We have 9 crystals of space group P1 and want the one whose band gap is 1.51 eV, give or take 0.06 eV. Each candidate is calculated separately with PBE in GPAW 26.7.0.

Here are the formation energies of the candidates, taken from calculations done before:

| candidate | formation energy (eV/atom) |
|---|---|
| Co2Ni2SiGe3 | −0.33 |
| HfSi2GeN4O2 | −1.32 |
| GaInAs2 | −0.29 |
| HfSi2PbN4O2 | −1.00 |
| Ta2Nb2As3P | −0.71 |
| TaNbMo2As8 | −0.36 |
| AlGaIn2SeS5 | −0.63 |
| Bi6Sb2AsPCl2O8 | −0.92 |
| GeSnSb4Te8 | −0.07 |

A rule of thumb from earlier work on crystals of space group P1: where the formation energy is higher, the band gap is mostly smaller. This guides the choice here. The first candidate is Bi6Sb2AsPCl2O8, and its band gap comes out at 0.98 eV. The result is below the target, so I moved to a crystal with a lower formation energy, namely HfSi2PbN4O2 (−1.00 eV/atom). That gives 1.51 eV. HfSi2PbN4O2 gives 1.51 eV, which meets the target of 1.51 eV, in two runs.